This search looks for the pressure giving K2CdHgCl6 (P4/mmm) a minimum direct gap of 1.803 eV, with a tolerance of 0.020 eV. Each run is a PBE calculation in SIESTA 5.4.2. We can run at 0, 1.5, 3 and 4.5 GPa and at no other settings.

We begin at 0 GPa, which gives 1.642 eV. As the opening run used the end-most setting and the result was too low, the search can only go one way from here. 3 GPa gave 1.960 eV. A straight line through the last two runs reaches the target at about 1.5 GPa. The nearest setting available is 1.5 GPa, which gives 1.812 eV. That is near enough to 1.803 eV. Search finished after three runs.